Goal: a change in volume per atom of −1.50 % (tolerance 0.20 %) among 13 point defects in crystals that contain tellurium. Method: HSE06 in VASP 6.6.1, one candidate per run.

The distance to the site's neighbours of each candidate is known from earlier calculations and is listed below.

```
candidate      crystal structure                      defect  mean distance to neighbours (Å)
BeTe                 zinc blende  Br-doped, cell of 54 atoms                            2.531
Mg2AlAgTe4                 I-42m  Sb-doped, cell of 40 atoms                            2.778
InCuTe2                    I-42d                       5% Bi                            2.752
Cu2HgSiTe4                 I-42m  Ga-doped, cell of 40 atoms                            2.745
GaCuTe2                    I-42d  Cd-doped, cell of 40 atoms                            2.814
MgTe                         R3m  Cl-doped, cell of 24 atoms                            2.695
MgHgTe2                    I-42d  Cl-doped, cell of 40 atoms                            3.117
Cu2HgSnTe4                 I-42m                      10% Pb                            3.086
Te                        P3_121                    11.1% Be                            2.399
ZnTe                 zinc blende                    6.25% Ga                            2.788
Ga2CuAgTe2Se2                 C2   I-doped, cell of 40 atoms                            2.848
VAg3Te4                    P-43m                    12.5% Bi                            2.780
MgCu2GeTe4                 I-42m                    12.5% As                            2.438
```

For point defects in crystals that contain tellurium, earlier results show that a larger distance to the site's neighbours mostly goes with a larger change in volume per atom, and I choose the next candidate on that basis.

I started with VAg3Te4 with 12.5% Bi and obtained 0.16 %. To bring the value down, I picked Br-doped BeTe, with a smaller distance to the site's neighbours (2.531 Å), and got −0.29 %. The result is above the target. Next came Te with 11.1% Be, with a smaller distance to the site's neighbours of 2.399 Å, which gave −4.90 %. A straight line through the last two results puts the target at a distance to the site's neighbours of about 2.496 Å. Of the remaining candidates, MgCu2GeTe4 with 12.5% As comes nearest (2.438 Å), and it gave −3.33 %. The search closes without a match. Judging by the guiding rule and what I have computed so far, the distance to the site's neighbours of the wanted crystal should be between 2.438 Å and 2.531 Å. Among the candidates I have not yet tried, none lies in this window. The nearest value I obtained was Br-doped BeTe's, at −0.29 %.